Steering ZrZnN2 (P3m1) towards a target density through the share of Zr replaced by Ti

Our target is a density of 5.551 g/cm³ for ZrZnN2 (P3m1), within 0.040 g/cm³, and the setting to vary is the share of Zr replaced by Ti. Each run is a PET-OMat-S+D3(BJ) calculation in UPET 0.3.1. The calculations can only be run at a fixed set of settings, however: 0, 33.3, 66.7 and 100 %.

The opening run is made at 0 % and returns 6.271 g/cm³. The search began at an extreme setting, and the result came out too high. That leaves settings on one side only. Trying 66.7 % next gives 5.803 g/cm³. The last step went the right way but not far enough, so the next run is at 100 %, further on. It gives 5.540 g/cm³. This falls within the tolerance of the target, and the search ends after three runs. Exactly 5.551 g/cm³ would come at roughly 98.6 %, to judge by interpolating between the runs.

The table that follows brings together every run mentioned so far, in the order in which it was made.

```
share replaced (%)	density (g/cm³)
0	6.271
66.7	5.803
100	5.540
```